# Screening crystals of space group R32 for a given formation energy

The aim is to find which of 12 crystals of space group R32 has a formation energy of -3.0895 eV/atom, to within 0.1000 eV/atom. The formation energy is calculated for one candidate at a time with PBEsol in VASP 6.6.1.

The mean nearest-neighbour distance of each candidate is known from earlier calculations and is listed below.

```
candidate,mean nearest-neighbour distance (Å)
CsLiNb2O6,2.17
V2Al3As3,2.54
Ru5Mo3,2.49
LaAl2SbO6,1.99
HfFe2PbO6,2.00
YSc3B4O12,1.53
Ti3W3Sb2,2.61
CsLiNb2Se6,2.62
Au10SbAs,2.88
BaGa2SnO6,2.02
PtRu2,2.68
Ni3SeS,2.24
```

For crystals of space group R32, previous results indicate that the formation energy is mostly higher where the mean nearest-neighbour distance is larger, and the search makes use of this.

1. Starting with Ti3W3Sb2 gives a formation energy of -0.1770 eV/atom.
2. This is too high, so a crystal with a smaller mean nearest-neighbour distance comes next: YSc3B4O12, whose mean nearest-neighbour distance is 1.53 Å. It gives -3.1208 eV/atom.

With this the search is complete after two runs: this is the crystal required.